At which pressure does the lattice parameter c of YOs2ReSi2 (Cmmm) come to 3.812 Å, within 0.001 Å? This is determined by calculations with PBE in VASP. Runs can only be made at the following settings: 0, 1.5, 3, 4.5 and 6 GPa.

The initial calculation is made at 0 GPa and returns 3.838 Å. Status: the value is too high. It is known that pressure usually shortens the lattice parameters. Setting 1.5 GPa lies on the side this indicates, and its result is 3.831 Å.

The last two runs, joined by a straight line, point to roughly 5.6 GPa. Run at 6 GPa: 3.812 Å. The search ends here, since the result is close enough to the target. Total: three runs.